Screening of crystals that contain magnesium for a target effective electron mass

The search concerns which of 12 crystals that contain magnesium has an effective electron mass of 0.20 mₑ to within 0.01 mₑ. Candidates are evaluated one by one using PBEsol in VASP 6.6.1. For each candidate, the band gap obtained in earlier calculations is summarised in the table below.

| candidate | structure | band gap (eV) |
|---|---|---|
| MgZnAsI | P3m1 | 0.38 |
| CaMg2Sb2 | P-3m1 | 0.68 |
| MgZnCd2S4 | R3m | 1.51 |
| Mg6TeSe3S2 | C2 | 2.28 |
| RbMgHBr2 | Pmmm | 3.90 |
| MgZnGa4O8 | F-43m | 2.80 |
| MgZn3Te4 | Pm | 1.26 |
| Mg5Cd2Se7 | Immm | 0.37 |
| MgGa2GeN4 | Pmm2 | 0.93 |
| NaMgF3 | Pnma | 6.87 |
| MgGeO3 | R-3c | 2.50 |
| Mg2PN3 | Cmc2_1 | 3.62 |

Among crystals that contain magnesium, a larger effective electron mass has mostly been found together with a larger band gap in earlier work. The selection is guided accordingly.

1. For MgZn3Te4, chosen as the starting candidate, the effective electron mass is found to be 0.10 mₑ.
2. The value falls short of the target, so a candidate with a larger band gap is chosen. For MgZnGa4O8 (2.80 eV), 0.26 mₑ is obtained.
3. A linear estimate from the last two results puts the target near a band gap of 2.22 eV. The nearest remaining candidate, Mg6TeSe3S2, with 2.28 eV, yields 0.20 mₑ.

With this value, the target of 0.20 mₑ is reached, and this crystal was taken as the answer after three runs.